The question for Hg5Te4S (Imm2) is at which share of Hg replaced by Cd its volume per atom reaches 31.64 Å³, within 0.02 Å³. We answer it with LDA calculations in CP2K. The calculations can only be run at the following settings: 0, 20, 60, 80 and 100 %.

The first run, at 20 %, gives 31.80 Å³. This value lies above the target. One run alone does not tell us in which direction to go, so we try 60 % next and obtain 31.65 Å³. The result therefore meets the target of 31.64 Å³ within the tolerance, and we end the search.